Among 11 crystals of space group P1 that contain nitrogen, which one has a band gap of 2.3 eV, within 0.1 eV? I find out with PBE calculations in Quantum ESPRESSO, one crystal at a time. The mean atomic mass is known for all candidates. The table below shows it.

```
candidate     mean atomic mass (u)
YScIn2N4                        52
Sc5Ga2InN8                      37
Zr2N2O                          45
MgZnGeSnN4                      42
ZrSi2GeN4O2                     31
Mg4HfSi2SnN8                    35
Si3GeN4O2                       24
HfSi2GeN4O2                     40
TiSi2GeN4O2                     26
ScGaIn2N4                       50
Si2Ge3SnN8                      36
```

Earlier results for crystals of space group P1 that contain nitrogen show that those with a higher mean atomic mass mostly have a smaller band gap. I use this to choose the next candidate.

1. I begin the search with Sc5Ga2InN8 and obtain 1.5 eV.
2. Since the value is too low, I move to ZrSi2GeN4O2, whose mean atomic mass is lower at 31 u. The result is 3.2 eV.
3. The last two results, joined by a straight line, point to a mean atomic mass of about 34 u. I pick Mg4HfSi2SnN8, the nearest remaining candidate with 35 u, which gives 2.3 eV.

That fits 2.3 eV within the tolerance, and the search ends after three runs.